# Setting the mean nearest-neighbour distance of MoN (WC type) through the biaxial strain in the (0001) plane

The goal is a mean nearest-neighbour distance of 2.197 Å for MoN (WC type), within 0.001 Å. We look for the biaxial strain in the (0001) plane that gives it. The runs use r2SCAN in the unnamed plane-wave code. Nothing between the listed points is computed. The available settings are 0, +0.8, +1.6 and +2.4 %.

The first run is at 0 %. It gives 2.179 Å. The value came out too low. What we know is that stretching a crystal usually moves its atoms apart. So +1.6 % is the sensible next step. It gives 2.190 Å. From a straight line through the last two runs, the target sits at roughly +2.62 %. Running at +2.4 %, the closest option, gives 2.197 Å. This meets the target 2.197 Å within the tolerance. No more runs are needed.